Using Elk with PBE, we change the biaxial strain in the (001) plane for MgTe (rock salt) until its band gap lies within 0.006 eV of 0.338 eV. The calculations use structures relaxed previously with PBEsol. Calculations are limited to the settings 0, +0.5, +1 and +1.5 %.

The first run, at 0 %, gives 0.459 eV. The first run used an end setting of the range and its result was too high, so only settings on one side remain. The next is +0.5 %, which gives 0.416 eV.

The linear estimate from the last two runs is about +1.41 %, so the next run is at +1.5 %, the closest available setting: 0.335 eV. That meets the target 0.338 eV within the tolerance. Search complete after three runs.